For ZrTiPb2O6 (I4mm), I searched for the biaxial strain in the (100) plane that gives a strain normal to the plane of -1.32 % within 0.10 %, using calculations with PET-OMAD-S in UPET. The settings available to me were -2, -1, +1 and +2 %, and no others.

My first run, at -1 %, gave 0.77 %.

The value so far was too high. Since a crystal that is stretched in a plane usually gets thinner across it, I moved to +1 %, which gave -0.71 %.

I drew a straight line through my last two results, which crosses the target near +1.8 %. The nearest setting available was +2 %, giving -1.38 %.

The result is within the tolerance, which ended the search after three runs.